# Screening films with (100) faces for a given ionisation energy

The aim is to find, among 16 films with (100) faces, one whose ionisation energy equals 8.7 eV within 0.2 eV. Candidates are calculated one at a time with PBE0@PBE, using GPAW. Structural relaxation had been carried out with PBEsol before the present calculations. The band gap of each candidate is known from earlier calculations and is listed below.

```json
[
  {"candidate": "SnSiO4(100)", "crystal structure": "Pmn2_1", "film": "7.4 Å", "band gap (eV)": 3.0},
  {"candidate": "AlNO4(100)", "crystal structure": "P2_1", "film": "7.8 Å", "band gap (eV)": 5.0},
  {"candidate": "Zr4HfO10(100)", "crystal structure": "I4/m", "film": "8.0 Å", "band gap (eV)": 3.1},
  {"candidate": "BaSeO3(100)", "crystal structure": "P2_1/m", "film": "8.9 Å", "band gap (eV)": 5.9},
  {"candidate": "SnO2(100)", "crystal structure": "rutile", "film": "11.9 Å", "band gap (eV)": 3.7},
  {"candidate": "Cd4HgTe5(100)", "crystal structure": "I-4", "film": "10.3 Å", "band gap (eV)": 2.4},
  {"candidate": "GaAl3N4(100)", "crystal structure": "Pmn2_1", "film": "7.8 Å", "band gap (eV)": 4.5},
  {"candidate": "Ga2O3(100)", "crystal structure": "C2/m", "film": "11.9 Å", "band gap (eV)": 4.7},
  {"candidate": "MgZn2Te2Se(100)", "crystal structure": "Imm2", "film": "4.3 Å", "band gap (eV)": 4.0},
  {"candidate": "Zn3SeS2(100)", "crystal structure": "Imm2", "film": "5.8 Å", "band gap (eV)": 4.1},
  {"candidate": "Al2InAsP2(100)", "crystal structure": "Imm2", "film": "4.0 Å", "band gap (eV)": 3.4},
  {"candidate": "Si2Ge3Sn(100)", "crystal structure": "I-4m2", "film": "6.1 Å, H-capped", "band gap (eV)": 2.4},
  {"candidate": "Cs2S3(100)", "crystal structure": "Cmc2_1", "film": "11.4 Å", "band gap (eV)": 3.3},
  {"candidate": "GaInTeS(100)", "crystal structure": "Pmn2_1", "film": "8.2 Å", "band gap (eV)": 1.6},
  {"candidate": "SiGeO4(100)", "crystal structure": "P-42_1m", "film": "4.3 Å", "band gap (eV)": 5.8},
  {"candidate": "LaTaSi2O8(100)", "crystal structure": "I-4m2", "film": "10.3 Å", "band gap (eV)": 5.7}
]
```

Earlier results for films with (100) faces link a larger band gap to a higher ionisation energy in most cases, and the candidates are chosen accordingly.

As the first candidate, Zr4HfO10(100) has an ionisation energy of 5.6 eV. This is below the target, so a crystal with a larger band gap is next: LaTaSi2O8(100), with 5.7 eV. It gives 8.6 eV. It is the crystal that was looked for, and the search ends here.